The strain along [1-100] under uniaxial stress at which the volume per atom of GeTe (R3m) equals 27.95 Å³ within 0.01 Å³ is sought. Calculations are carried out with r2SCAN in the unnamed code. Runs are restricted to the settings -1, -0.5, 0, +0.5 and +1 %.

At -1 %, a value of 27.91 Å³ is obtained in the first run. So far the result is too low. It is known that stretching a crystal usually gives it more volume. The search is therefore moved to 0 %, and 27.98 Å³ is obtained.

From a linear estimate based on the last two results, the target is expected near -0.43 %. The closest setting that can be used is -0.5 %, where 27.95 Å³ is obtained. This result is accepted as within the tolerance, and the search is concluded.